# Selecting among crystals that contain tantalum by formation energy

Among 11 crystals that contain tantalum, we seek one with a formation energy of −2.402 eV/atom, allowing a deviation of 0.100 eV/atom. Each candidate is calculated separately with r2SCAN, using the unnamed plane-wave code.

The known mean atomic masses of the candidates are given in the table that follows.

```
candidate	structure	mean atomic mass (u)
Ta2Co	I4/mcm	140.3
Ti2TaC2N	P-3m1	52.5
Ta2NbAsO10	Pm	49.3
KLiTaNbO6	R3	41.6
TaZn2N3	Cmc2_1	59.0
TaMnZn	Ama2	100.4
Hf2TaNbC4	P4/mmm	84.9
Na2TaNbO6	R-3	41.6
TiTaSi4	Amm2	56.9
Ta2WN3	P-6m2	98.0
TaNb3Ga4O16	I-42m	41.4
```

In earlier results for crystals that contain tantalum, a higher formation energy mostly appears together with a higher mean atomic mass, and the search used this relation to decide which candidates to calculate. Calculating TaNb3Ga4O16 first yields a formation energy of −2.520 eV/atom. That result is too low, so the next candidate is a crystal with a higher mean atomic mass: Na2TaNbO6, whose mean atomic mass is 41.6 u. It gives −2.812 eV/atom. Contrary to the rule of thumb, Na2TaNbO6 took the value further from the target. The mean atomic mass evidently does not decide the outcome by itself, and the search goes on. Being below the target, this calls for a higher mean atomic mass. The next candidate is therefore Ti2TaC2N, whose mean atomic mass of 52.5 u leads to −1.282 eV/atom. Being above the target, this calls for a lower mean atomic mass. The next candidate is therefore Ta2NbAsO10, whose mean atomic mass of 49.3 u leads to −2.448 eV/atom. This crystal is therefore the one the search was looking for, found after four runs.